## Screening films with (11-20) faces by electron affinity

Question: which of 13 films with (11-20) faces has an electron affinity of 4.03 eV, within 0.07 eV? The electron affinity is calculated one candidate at a time with LDA in PySCF 2.15.1. All geometries come from a prior relaxation with PBEsol. From earlier calculations, the band gap of each candidate is known:

```
candidate          crystal structure    film  band gap (eV)
SnPbTeSe(11-20)                  R3m   6.6 Å          0.325
SnPbSeS(11-20)                   R3m   6.3 Å          0.288
HgSe(11-20)                 wurtzite   6.5 Å          1.063
Cd2SnPb2S5(11-20)                R3m   4.0 Å          1.812
Al2InAsP2(11-20)                P3m1   6.0 Å          0.468
SnPb4Te4Se(11-20)                R3m   9.1 Å          0.704
CdS(11-20)                 NiAs type  11.5 Å          0.960
In2CS(11-20)                    P3m1   3.8 Å          1.042
AlIn4P5(11-20)                   R3m   6.1 Å          0.560
Ge2Sn3C(11-20)                  P3m1   4.1 Å          0.355
Pb2SeS(11-20)                   R-3m   4.2 Å          1.480
CdHgTeS(11-20)                   R3m   4.4 Å          1.600
AlSb(11-20)                 wurtzite  10.9 Å          1.111
```

The choice of candidates follows a trend seen earlier for films with (11-20) faces. Those with a larger band gap mostly have a smaller electron affinity.

The first candidate is AlIn4P5(11-20). Its electron affinity comes out as 4.95 eV. Too high, so a crystal with a larger band gap is next: Pb2SeS(11-20) (band gap 1.480 eV). It gives 3.55 eV. From the last two results on a straight line, the target lies at about 1.165 eV in band gap. The run on AlSb(11-20) (1.111 eV) gives 4.05 eV. The result is close enough to 4.03 eV, and the search ends with this crystal.